The Young's modulus of 13 crystals of space group C2/m that contain oxygen is to be calculated with SevenNet-0 in SevenNet, one candidate at a time, until one meets 70.5 GPa within 3.0 GPa.

The table below gives the formation energy of each candidate, taken from earlier calculations.

| candidate | formation energy (eV/atom) |
|---|---|
| LaScCu2O4 | -2.33 |
| GdGa3O6 | -2.24 |
| Sr2ZrPbO6 | -2.50 |
| La2YCu3O6 | -2.37 |
| La2YAlO6 | -3.35 |
| BaSrO4 | -1.86 |
| Cu4SiSnO8 | -1.16 |
| NaLiSc2O4 | -2.92 |
| ScGaO3 | -2.75 |
| LuGaO3 | -2.82 |
| AlInCu2Sn2O8 | -1.43 |
| Sr4TaRhO8 | -2.59 |
| Bi4PBrO4 | -0.93 |

Since earlier results for crystals of space group C2/m that contain oxygen show a higher formation energy mostly accompanying a lower Young's modulus, the search among them relied on this tendency.

The search starts with LuGaO3, for which the Young's modulus is 143.7 GPa. The value exceeds the target, so the next candidate has a higher formation energy. This is AlInCu2Sn2O8, with -1.43 eV/atom, and it gives 70.0 GPa. This is the crystal that was sought, and the search ends here.